Determination of the strain along [0001] under uniaxial stress at which SrGaCu2 (R-3m) attains a specified volume per atom

At which strain along [0001] under uniaxial stress does the volume per atom of SrGaCu2 (R-3m) come to 20.24 Å³, to within 0.02 Å³? This is answered here by PBEsol calculations using VASP. No settings other than -1, -0.5, 0, +0.5 and +1 % are available for runs.

The search is begun at 0 %, where 20.32 Å³ is found. So far the value is too high. It is known that stretching a crystal usually gives it more volume, and the search is therefore moved to -1 %, where 20.15 Å³ results. A straight line through the last two runs reaches the target at about -0.47 %. The nearest available setting, -0.5 %, gives 20.23 Å³. The tolerance is met, and no further runs are needed. In all, three runs were made.